Selecting from crystals of space group P-3m1 that contain nickel by volume per atom

The target is a volume per atom of 13.72 Å³, with a tolerance of 0.40 Å³, among 10 crystals of space group P-3m1 that contain nickel. Each candidate is calculated in turn with PBEsol in Quantum ESPRESSO. Known values of mean atomic mass for all candidates are listed here.

```
candidate	mean atomic mass (u)
In4NiCu7	80.2
CoNi2	58.8
AlIn2Ni3	72.1
Sc2AlNi3	48.8
Ni3Au5Sn8	131.9
Co2NiRu3	80.0
Mn2NiO3	36.1
Fe3Co2Ni	57.3
MnFe2Ni9	57.9
Ba2NiPtSe6	100.2
```

Earlier results for crystals of space group P-3m1 that contain nickel show that those with a higher mean atomic mass mostly have a larger volume per atom. This guides the choice of candidates.

The search begins with Ba2NiPtSe6, which gives 24.34 Å³.

That is too high, so a crystal with a lower mean atomic mass comes next: Mn2NiO3, with 36.1 u. It gives 9.79 Å³.

Following a straight line through the previous two results, a mean atomic mass of about 53.4 u should hit the target. The candidate nearest to that is Fe3Co2Ni (57.3 u), giving 10.97 Å³.

Since the value is below the target, a candidate with a higher mean atomic mass is chosen: AlIn2Ni3, at 72.1 u. Its result is 13.95 Å³.

That makes it the crystal sought, and the search stops after four runs.